## Share of Rh replaced by Al as a handle on the Debye temperature of ScRh3 (Cu3Au type)

Using PBEsol in VASP 6.6.1, we vary the share of Rh replaced by Al for ScRh3 (Cu3Au type) until its Debye temperature comes to 550 K, within 10 K. Runs are possible only at the following settings: 0, 33.3, 83.3 and 100 %.

At 0 %, the first result is 415 K. An extreme setting was used first, and the result was too low. The remaining candidates all lie on one side of it. Next is 33.3 %, with a result of 445 K.

Still short of the target, so we move on to 100 %, which gives 631 K. From the last two runs, a linear estimate places the target at about 71 %. At 83.3 %, the nearest available setting, we obtain 546 K. The result lies within the tolerance, and the search is done after four runs.